# Shear strain between [001] and [110] needed for a given mean nearest-neighbour distance in CdGeAs2 (I-42d)

Calculations with PET-OMAD-S, run in UPET 0.3.1, were used to find the shear strain between [001] and [110] that brings the mean nearest-neighbour distance of CdGeAs2 (I-42d) to 2.485 Å, allowing a deviation of 0.001 Å. For this question the available runs cover 0, +1.2, +2.4 and +3.6 % only.

Starting at 0 %, the calculation gives 2.493 Å. Too high at the extreme setting, so the next run moves inward. At +2.4 % the result is 2.487 Å. A straight line through the last two runs reaches the target at about +3.2 %. The nearest available setting is +3.6 %, which gives 2.485 Å. With this the result falls inside the tolerance, so no further runs are needed.